Which of 10 crystals of space group P-6m2 reaches a maximum zone-centre phonon frequency without LO shift of 588.49 cm⁻¹, within 20.00 cm⁻¹, is settled by calculation. With PET-OMat-S in UPET, the candidates are treated one at a time. The table below lists the mean nearest-neighbour distance of each candidate, as known from earlier calculations.

```
candidate,mean nearest-neighbour distance (Å)
Co2NiIr,2.5043
Na6CS,2.6881
Y2MnFeO6,2.0231
Zr3W2N5,2.2218
MnIn2FeO6,2.0265
NaYNi4Si2,2.4567
ZrTa2N3,2.2508
AgAu2Sb,2.8035
Al2AgPdSn2,2.7277
Eu3BiP,2.9840
```

The choice is guided by what earlier results show for crystals of space group P-6m2: a larger mean nearest-neighbour distance usually comes with a lower maximum zone-centre phonon frequency without LO shift.

For Na6CS, the first candidate, the calculation gives a maximum zone-centre phonon frequency without LO shift of 312.04 cm⁻¹.

Too low. Following the rule of thumb, we choose Zr3W2N5, whose mean nearest-neighbour distance of 2.2218 Å is smaller, and find 582.90 cm⁻¹.

Since the result is within the tolerance, the search has found its crystal.